# Finding the biaxial strain in the (001) plane that gives Ba2TiSnO6 (P4mm) a set mean nearest-neighbour distance

For Ba2TiSnO6 (P4mm), the biaxial strain in the (001) plane that gives a mean nearest-neighbour distance of 2.1507 Å, within 0.0009 Å, is sought with PBE calculations in GPAW. Runs can be made at -1, -0.5, 0, +0.5 and +1 % and at no other settings.

At 0 %, the result is 2.1559 Å.
It is known that stretching a crystal usually moves its atoms apart. With the current value too high, the next setting is -1 %, giving 2.1442 Å.
A linear estimate from the last two runs puts the target near -0.44 %. The closest setting, -0.5 %, yields 2.1510 Å.
This is within tolerance. Result: 2.1510 Å at -0.5 %, after three runs.